Take Ga2InN3 (P6_3mc). Which strain along [11-20] under uniaxial stress gives it a minimum direct gap of 0.828 eV, to within 0.005 eV? We'll find out by running r2SCAN in VASP 6.6.1. We can't pick any setting we like. We can run at 0, +1, +2 and +3 %, and only there.

Start with 0 %. It comes out at 0.923 eV. Too high at the extreme setting. So we can drop that end and look only the other way. +2 % is next. The result is 0.857 eV. Draw a straight line through the last two runs. It hits the target at about +2.9 %. The nearest setting we can use is +3 %. There we get 0.827 eV. Close enough to 0.828 eV. We can stop.